This search looks for the pressure that gives Co2NiPdPt2 (C2/m) a lattice parameter b of 3.8298 Å, allowing 0.0020 Å. All runs are done in SevenNet 0.13.0 with SevenNet-0. Only the settings 0, 1.5, 3 and 6 GPa are accessible to the calculations.

Run 1 is made at 0 GPa. Result: 3.8489 Å. 3 GPa is chosen next because the value so far is too high and pressure usually shortens the lattice parameters. It gives 3.8303 Å. The target is met at 3 GPa, with 3.8303 Å, after two runs.